The density of states near the Fermi level of TiO (WC type) should come to 0.98 states/eV per atom, give or take 0.02 states/eV per atom. We vary the thickness of a film with (11-20) faces and compute the density of states near the Fermi level with PBEsol in Quantum ESPRESSO. The available settings are 4.2, 5.6, 7 and 8.4 Å. No other settings can be run.

Starting at 8.4 Å yields 0.76 states/eV per atom. The first run used an end setting and gave a value that was too low. Only settings on one side remain. The next is 5.6 Å, which gives 0.97 states/eV per atom. That is close enough to 0.98 states/eV per atom. The search stops after two runs.